This search looks for an ionisation energy of 5.117 eV, within 0.050 eV, among 9 films with (11-20) faces. Each candidate is calculated in turn, using LDA in SIESTA 5.4.2. Structure relaxation was done with PBEsol prior to the calculations listed here. Earlier calculations provide the band gap for all candidates, as listed here.

| candidate | crystal structure | film | band gap (eV) |
|---|---|---|---|
| Sc2AlInN4(11-20) | R-3m | 4.7 Å | 0.431 |
| InBAs2(11-20) | R3m | 7.6 Å | 0.480 |
| ScGa2InN4(11-20) | P3m1 | 6.7 Å | 1.565 |
| TiSiC2(11-20) | R3m | 7.9 Å | 0.638 |
| Mg2SeS(11-20) | R-3m | 9.4 Å | 0.908 |
| YInTeSe(11-20) | R3m | 4.2 Å | 1.674 |
| NaLi5P2(11-20) | P3m1 | 6.5 Å | 0.926 |
| AlIn2Sb3(11-20) | P3m1 | 4.5 Å | 1.227 |
| LiTaO3(11-20) | R3c | 5.1 Å | 3.782 |

In earlier results for films with (11-20) faces, the band gap and the ionisation energy mostly rise together. A larger band gap points to a higher ionisation energy. This guides the search.

The search begins with Sc2AlInN4(11-20), which gives 3.934 eV. This falls short. The next candidate, YInTeSe(11-20), has a larger band gap of 1.674 eV. Its result is 5.130 eV. This is the one that was looked for. The search stops after two runs.